## Screening crystals of space group Cm that contain selenium for a target formation energy

To find a crystal among 14 crystals of space group Cm that contain selenium with a formation energy of -0.27 eV/atom (within 0.03 eV/atom), candidates were calculated one after another at the PBE+D3(BJ) level using the unnamed code.

The volume per atom of each candidate is known from earlier calculations and is listed in the following table.

```
candidate       volume per atom (Å³)
BiSb3Te2Se3S                  28.471
NbWSeS3                       18.730
Sb3AsTe2Se3S                  27.068
Bi3SbTe3Se3                   30.416
ZrHf3TeSe3S4                  23.775
Al2Ga4Tl6Se9S3                26.969
Bi5SbTe8Se                    32.722
BiSb3Te4Se2                   30.252
Ga8Se7S                       24.071
BiSb3Se5S                     26.303
Ga3Au3TeSe5                   24.630
Sn4Se3S5                      23.739
Mo4Te3Se2S3                   20.512
TaNbWSe6                      20.567
```

Since earlier results for crystals of space group Cm that contain selenium show that a larger volume per atom mostly goes with a higher formation energy, the candidates are chosen with this in mind. A first calculation for Ga8Se7S gives -0.58 eV/atom. The value lies below the target, and the next candidate, Sb3AsTe2Se3S, has a larger volume per atom of 27.068 Å³. It yields -0.14 eV/atom. A linear estimate from the last two results places the target near a volume per atom of 26.183 Å³. The closest remaining candidate is BiSb3Se5S, with 26.303 Å³. It gives -0.28 eV/atom. As this value agrees with -0.27 eV/atom within the tolerance, this is the crystal sought, and the search ends here.